# Finding the share of S replaced by Se that gives HfS2 (single layer) a wanted lattice parameter a

Question: at what share of S replaced by Se is the lattice parameter a of HfS2 (single layer) equal to 3.72 Å, within 0.02 Å? Method: PBE calculations with VASP. The choice is limited to 0, 16.7, 83.3 and 100 %, the only settings at which runs can be made.

A first run at 83.3 % gives 3.75 Å. The value is too high. With only one run we cannot yet tell which direction lowers it, so a second run follows at 16.7 %: 3.66 Å. The target 3.72 Å falls between the results of the neighbouring settings 16.7 % and 83.3 %. Both are outside the tolerance, so no setting succeeds. The nearest is 83.3 % with 3.75 Å, and a line through both results crosses the target at roughly 61 %.